# Finding the thickness of a hydrogen-capped film with (110) faces that gives SiGe (zinc blende) a target minimum direct gap

Goal of this workflow: a minimum direct gap of 1.1 eV (within 0.1 eV) for SiGe (zinc blende), reached by adjusting the thickness of a hydrogen-capped film with (110) faces. Each run is a PBE calculation in GPAW. You can choose from 4, 9.9, 15.9 and 21.8 Å. Other settings cannot be run.

The first run, at 15.9 Å, gives 0.9 eV. That is too low, and one run does not tell us which way to go, so we try 21.8 Å next. It gives 0.8 eV. Since the value moved away from the target, we switch direction and calculate at 9.9 Å, which gives 1.1 eV. That is close enough to 1.1 eV, and the search ends after three runs.